# Which biaxial strain in the (100) plane gives GaAl3As4 (P2/m) the density we want?

I want the density of GaAl3As4 (P2/m) to come to 4.89 g/cm³, within 0.01 g/cm³, and I search for the biaxial strain in the (100) plane that achieves this with SevenNet-l3i5 calculations in SevenNet 0.13.0. Runs are available at -1, 0, +1 and +2 % and at no other setting.

The first calculation is at +2 %. It gives 4.84 g/cm³.

The current result is too low. I use the fact that stretching a crystal usually lowers its density to choose the side, and run 0 %. The result is 4.93 g/cm³.

According to a linear estimate from the last two runs, about +0.9 % should hit the target. The nearest available choice is +1 %. It yields 4.89 g/cm³.

This meets the target of 4.89 g/cm³ within the tolerance, and the search stops.